### Finding the biaxial strain in the (0001) plane that gives Mg2AsCl (R3m) a set density

For Mg2AsCl (R3m), we search for the biaxial strain in the (0001) plane that brings the density to 2.50 g/cm³. A result within 0.01 g/cm³ counts as a match. The method is LAK, and the program is VASP 6.6.1. The runs are limited to -3, -1.5, 0, +1.5 and +3 %.

We start at 0 %. The result is 2.46 g/cm³. It is known that stretching a crystal usually lowers its density. The current value is too low, so the next setting was -3 %. This run gave 2.54 g/cm³. We draw a straight line through the last two results. It meets the target at about -1.5 %. So we run at -1.5 %, the closest available setting, and get 2.50 g/cm³. This is within the tolerance of the target, so the search ends.